## Finding the biaxial strain in the (11-20) plane that gives Mg3ZnO4 (P3m1) the right mean nearest-neighbour distance

The question is which biaxial strain in the (11-20) plane gives Mg3ZnO4 (P3m1) a mean nearest-neighbour distance of 1.9827 Å, within a tolerance of 0.0020 Å. Each step is a calculation with PET-OMAD-S, carried out in UPET. Because runs can only be performed at -3, -1.5, 0, +1.5 and +3 %, the question comes down to choosing among these settings.

To begin with, a run at −3 % gives 1.9609 Å. So far the result is too low. Physics offers a guide here: stretching a crystal usually moves its atoms apart. Following that hint, the next run uses −1.5 % and yields 1.9669 Å. A straight line through the last two runs reaches the target at about +2.4 %. The nearest available setting is +3 %, which gives 1.9923 Å. On a linear estimate, the target lies at about +1.3 %. The nearest setting that can be used is +1.5 %, and it gives 1.9834 Å. This result is close enough to the target of 1.9827 Å, and the search stops.